Biaxial strain in the (100) plane as a control on the mean nearest-neighbour distance of NiPt3Si2Ge2 (Pm)

For NiPt3Si2Ge2 (Pm), the goal is a mean nearest-neighbour distance of 2.4140 Å within 0.0010 Å, and the biaxial strain in the (100) plane that gives it is sought through PBEsol calculations in VASP. Only the settings 0, +1, +2 and +3 % were available for the runs.

A first run is made at +1 % and gives 2.4071 Å. It is known that stretching a crystal usually moves its atoms apart. With the current value too low, this points to +3 %, and the result there is 2.4165 Å.

According to a straight line through the two latest runs, the target should be met near +2.5 %. The nearest setting, +2 %, gives 2.4117 Å. The search ends without a match. Settings +2 % and +3 % are neighbours and their results bracket 2.4140 Å, yet both fall outside the tolerance. Of the two, +2 % comes closest at 2.4117 Å. Linear interpolation puts the target at about +2.5 %.

In the table below, the runs described so far are listed in the order in which they were carried out.

```
strain (%)  mean nearest-neighbour distance (Å)
1                                        2.4071
3                                        2.4165
2                                        2.4117
```